Exercise: a search through crystals that contain oxygen for a chosen minimum direct gap

Which of 9 crystals that contain oxygen has a minimum direct gap of 1.9 eV, within 0.1 eV? We calculate the minimum direct gap with AM05 in ABINIT 10.8.3, one candidate at a time. The crystal structures had been relaxed with HSE06 before these calculations. Before starting, here is the mean atomic mass of every candidate:

| candidate | structure | mean atomic mass (u) |
|---|---|---|
| Na2CO3 | P6_3/mmc | 17.66 |
| SnO2 | I-42d | 50.24 |
| W2SO5 | P4mm | 59.97 |
| BaO | NiAs type | 76.66 |
| SrSnO3 | I4/mcm | 50.87 |
| SiO2 | I-42d | 20.03 |
| SrBi2O6 | P-31m | 66.84 |
| Sr2AgAuO4 | C2/m | 68.01 |
| Sr2CuAuO4 | C2/m | 62.47 |

Earlier results for crystals that contain oxygen show that those with a higher mean atomic mass mostly have a smaller minimum direct gap. We use this to guide the choice. For Sr2CuAuO4, our first candidate, the calculation gives 1.2 eV. That is too low, so the next candidate should have a lower mean atomic mass: SrSnO3, with 50.87 u. It gives 1.9 eV. That meets the target of 1.9 eV within the tolerance, so this is the crystal we wanted.